# Tuning the lattice parameter a of CaRh2 (cubic Laves) by pressure

At which pressure does the lattice parameter a of CaRh2 (cubic Laves) come to 7.40 Å, within 0.01 Å? I settle this with PBEsol calculations in VASP 6.6.1. I can run the calculations only at the following settings: 0, 2.5, 5, 7.5 and 10 GPa.

Run 1 is at 5 GPa. It gives 7.36 Å. So far the value is too low. It is known that pressure usually shortens the lattice parameters. I therefore choose 2.5 GPa as the next setting and obtain 7.40 Å. This is within the tolerance, so I stop here.